# Crystals of space group P-6m2: screening for a target elastic constant C44

The task is to find which of 8 crystals of space group P-6m2 has an elastic constant C44 of 42.71 GPa, within 0.90 GPa. The elastic constant C44 is calculated for one candidate at a time with MEAM in LAMMPS 22 Jul 2025. The volume per atom of each candidate is known from earlier calculations and is listed below.

| candidate | volume per atom (Å³) |
|---|---|
| FeCo9 | 11.12 |
| Co5Pd3 | 12.61 |
| Ti7V | 17.08 |
| MnCo3 | 11.27 |
| Fe2CoNi | 11.44 |
| Co5Cu | 11.22 |
| CrNi3 | 11.21 |
| Al3Co | 14.84 |

In earlier work on crystals of space group P-6m2, crystals with a larger volume per atom have mostly shown a lower elastic constant C44. The next candidate is chosen with this in mind.

1. For CrNi3, the first candidate, the calculation gave 53.81 GPa.
2. Too high. Following the rule of thumb, Al3Co was chosen next for its larger volume per atom of 14.84 Å³, and it gave 45.27 GPa.
3. The value lies above the target. The next calculation was for Ti7V, which has a larger volume per atom (17.08 Å³), and the result was 42.32 GPa.

This identifies the crystal in question, and no further candidates were examined.